I want to find which of 12 crystals that contain lithium has an effective hole mass of 2.396 mₑ, within 0.080 mₑ. I calculate the effective hole mass for one candidate at a time with WC in GPAW 26.7.0. The structures are not relaxed at this level. I took them from a PBEsol relaxation done beforehand.

The band gap for every candidate is known from previous runs. Here they are:

| candidate | band gap (eV) |
|---|---|
| LiIn2AgSe4 (I-4) | 0.75 |
| LiNO3 (R-3c) | 3.07 |
| Li4Ti2SiSnO10 (P-4m2) | 3.26 |
| Li9BiSb2 (Immm) | 0.63 |
| LiTa2AuO6 (R3) | 1.62 |
| Li4Ti2SiPbO10 (P-4m2) | 1.85 |
| LiIn2AgS4 (I-4) | 1.22 |
| LiIn2AgTe4 (I-4) | 0.79 |
| NaLiTa2O6 (R3) | 3.30 |
| Li4Ti2SiGeO10 (P-4m2) | 3.47 |
| Li9Bi2Sb (Immm) | 0.52 |
| Li2O (Pn-3m) | 2.65 |

From what I have seen before for crystals that contain lithium, the band gap and the effective hole mass tend to rise together. I pick candidates on that basis.

Starting with Li4Ti2SiPbO10, I get an effective hole mass of 1.622 mₑ. To bring the value up I chose Li2O, whose band gap of 2.65 eV is larger. Its result is 2.045 mₑ. Linear estimate: band gap about 3.31 eV. Nearest remaining: NaLiTa2O6, 3.30 eV. Result: 2.347 mₑ. That matches 2.396 mₑ within tolerance, so I have my crystal.